For SrS (rock salt), the pressure is to be found at which the lattice parameter a comes to 5.830 Å ± 0.010 Å. Each setting is calculated with PBE in Quantum ESPRESSO. We can perform runs at 0, 2, 4, 6 and 8 GPa, but at no other settings.

The first run, at 0 GPa, gives 6.056 Å. Because pressure usually shortens the lattice parameters, a result that is too high tells us which side to search next. The protocol takes 4 GPa and obtains 5.915 Å. Assuming a straight-line dependence through the last two runs, the target would be met at about 6.4 GPa. At 6 GPa, the nearest available setting, the result is 5.858 Å. The last step was not yet far enough. The next setting, 8 GPa, lies beyond it and gives 5.808 Å. The target of 5.830 Å is bracketed by the neighbouring settings 6 GPa and 8 GPa, but it is reached by neither of them within the tolerance. The smaller deviation belongs to 8 GPa, with 5.808 Å. Drawing a straight line between the two results, the target would lie at about 7.1 GPa.